## Selecting among crystals of four elements by their maximum instantaneous d-shell moment

Using PBEsol+DMFT in w2dynamics, we went through 9 crystals of four elements one candidate at a time, looking for one with a maximum instantaneous d-shell moment of 1.2 μB, within 0.1 μB. Before the calculations reported here, each structure was relaxed with HSE06. The calculations assume a paramagnet at 600 K. We start from the maximum lasting d-shell moment values of the candidates, which earlier calculations have already provided.

```
candidate          max. lasting moment of a d shell (μB)
MgMnW2O8 (P2)                                      4.796
MgMnW2O8 (P-1)                                     4.802
MgZrTiO5 (Cmc2_1)                                  0.023
Ba2ScRuO6 (Fm-3m)                                  2.312
NaFeSb2O6 (R3)                                     4.708
Ba2RuBiO6 (Fm-3m)                                  2.472
BaY2NiO5 (Immm)                                    1.842
NaFeBi2O6 (R3)                                     4.704
RuPb2BiO6 (Fm-3m)                                  2.406
```

In earlier results for crystals of four elements, candidates with a larger maximum lasting d-shell moment mostly also had a larger maximum instantaneous d-shell moment, so we let the maximum lasting d-shell moment steer the search.

The search starts with Ba2ScRuO6, which gives 2.6 μB.

The result exceeds the target, which points to a smaller maximum lasting d-shell moment. We therefore take MgZrTiO5 (0.023 μB) and obtain 1.2 μB.

The result falls within the tolerance, so this is the crystal the search was after.